The goal is the biaxial strain in the (0001) plane at which WMo7N8 (P3m1) has a mean nearest-neighbour distance of 2.1342 Å, to within 0.0008 Å. Runs use PET-OMAD-S in UPET 0.3.1. The calculations can be run at -4.5, -3, -1.5 and 0 % and at no other settings.

At 0 %, the calculation gives 2.1506 Å. So far the result is too high. It is known that stretching a crystal usually moves its atoms apart, so −1.5 % is the next setting to try. It gives 2.1453 Å. From a linear estimate the target lies at about −4.6 %. Running at the nearest setting, −4.5 %, yields 2.1337 Å. With this result inside the tolerance, the search is complete.

The runs discussed on this page are summarised in the table below, in the order they were made.

```
strain (%)  mean nearest-neighbour distance (Å)
0                                        2.1506
−1.5                                     2.1453
−4.5                                     2.1337
```